Search among crystals of space group Pmmm that contain silicon for a wanted volume per atom

Of 10 crystals of space group Pmmm that contain silicon, which reaches a volume per atom of 13.16 Å³ (tolerance 0.20 Å³)? Each candidate is calculated in turn with PET-OMat-S in UPET 0.3.1. Listed below, the mean atomic mass of every candidate, known beforehand.

| candidate | mean atomic mass (u) |
|---|---|
| HfNbSiGe | 93.03 |
| WSi2GeO8 | 36.72 |
| TiNbSiGe | 60.37 |
| SiSn3O8 | 42.68 |
| CoNi3Si8 | 38.31 |
| Ti2TaVSi4 | 55.00 |
| Pd3Pt3Si2 | 120.08 |
| ZrNbSiGe | 71.21 |
| ZrTa3Si4 | 93.30 |
| ZrHfNb2Si4 | 70.98 |

For crystals of space group Pmmm that contain silicon, mean atomic mass and volume per atom have mostly risen together in earlier results: a higher mean atomic mass, a larger volume per atom. Candidates are picked accordingly.

The first candidate, HfNbSiGe, gives 17.49 Å³.

Since the value is above the target, Ti2TaVSi4 follows, with its lower mean atomic mass of 55.00 u. It gives 14.58 Å³.

A lower mean atomic mass should lower the result. Candidate CoNi3Si8 (38.31 u) gives 13.10 Å³.

This crystal meets the target within tolerance, found after three runs. End of search.